This section looks for the biaxial strain in its plane that gives ZnWO4 (single layer) a minimum direct gap of 3.497 eV, within 0.010 eV. All runs use LDA in GPAW. The structures used here come from an earlier relaxation with PBEsol. Calculations are available only at -1, 0, +1 and +2 %.

A first calculation at -1 % yields 3.698 eV. The first run used an extreme setting. Its value was too high. Only settings on one side remain. The next run uses +1 %. It gives 3.559 eV. By a straight line through the last two results, the target lies at about +1.9 %. Of the available settings, +2 % is nearest. It yields 3.498 eV. The target of 3.497 eV is reached within the tolerance. The search ends after three runs.